This report covers a search for the biaxial strain in the (010) plane that gives Ga2SiO5 (Pnnm) a minimum direct gap of 4.85 eV within 0.01 eV, based on HSE06@PBE calculations in GPAW. Relaxation of the structures had been done separately with PBE. Runs can only be made at the following settings: -0.5, 0, +0.5 and +1 %.

The first run, at −0.5 %, gives 5.03 eV. Setting +0.5 % was chosen next. The first run, at the end of the available range, had given a value above the target, which leaves only settings on one side. The run with +0.5 % gives 4.91 eV. A straight line through the two latest points meets the target near +1.00 %, so +1 % is chosen. Result: 4.85 eV. That meets the target of 4.85 eV within the set tolerance, so no further runs are needed.

All runs from this section are given below in order of execution.

```
strain (%)  minimum direct gap (eV)
−0.5                           5.03
0.5                            4.91
1                              4.85
```